Here we look for a strain along [010] under uniaxial stress that brings the minimum direct gap of Ge2N2O (Cmc2_1) to 4.773 eV. The tolerance is 0.007 eV. The runs use mBJ in VASP. The geometry of each crystal was relaxed earlier, using PBEsol. Only a fixed set of settings can be run: -2, -1, 0, +1 and +2 %.

We start at 0 %. The result is 4.724 eV. We are below the target, but one run gives no direction. The second run, at +1 %, gives 4.683 eV. A straight line through the last two runs reaches the target at about -1.2 %. The nearest available setting is -1 %. It gives 4.754 eV. From the last two runs, a linear estimate puts the target at about -1.5 %. We take -2 %, the closest available. It gives 4.774 eV. The search ends here, after four runs, since this result meets the target within the tolerance.